**Setting the band gap of CaS (rock salt) by adjusting the biaxial strain in the (001) plane**

I want the biaxial strain in the (001) plane at which CaS (rock salt) has a band gap of 4.295 eV, to within 0.006 eV. To find it, I run PBE0 calculations in PySCF. I took the crystal structures from earlier relaxations with PBEsol. The settings available to me are -1.5, -0.75, 0, +0.75 and +1.5 %, and nothing in between.

At 0 % I obtain 4.268 eV.
The value is below the target. To learn which direction raises it, I run a second point at -0.75 % and get 4.234 eV.
The straight line through the last two runs crosses the target at about +0.60 %. I therefore calculate at +0.75 %, the nearest setting, which yields 4.294 eV.
I am now within the tolerance of the target and stop after three runs.